The strain along [0001] under uniaxial stress is varied until the volume per atom of BN (P-6m2) lies within 0.01 Å³ of 8.79 Å³. The volume per atom is obtained with r2SCAN+rVV10 in VASP 6.6.1. Only the settings 0, +0.5, +1 and +1.5 % are available for calculation.

The first run, at 0 %, gives 8.74 Å³. The last result was too low. The relevant physical fact is that stretching a crystal usually gives it more volume. Accordingly, +0.5 % was chosen next. This run gave 8.79 Å³. The deviation from 8.79 Å³ is within the tolerance. In total, the search took two runs.